### Finding the share of As replaced by P that gives GaAs (zinc blende) a wanted band gap

The question here concerns GaAs (zinc blende): what share of As replaced by P brings its band gap to 0.5 eV, give or take 0.1 eV? Calculations with LDA, carried out in GPAW, provide the answer. In answering it, we can draw only on calculations at 0, 25, 50, 75 and 100 %, the settings at which runs are possible.

The first run, at 100 %, gives 1.5 eV. An extreme setting was used for the first run, and the value it produced is too high. This leaves settings on one side only, and the natural next step is 50 %. That run gives 1.1 eV. That step was in the right direction but too small, and a run further along at 25 % yields 0.8 eV. The direction was correct but the step not large enough, so we continue to 0 %, which gives 0.5 eV. This lies within the tolerance of the target, so the search ends here.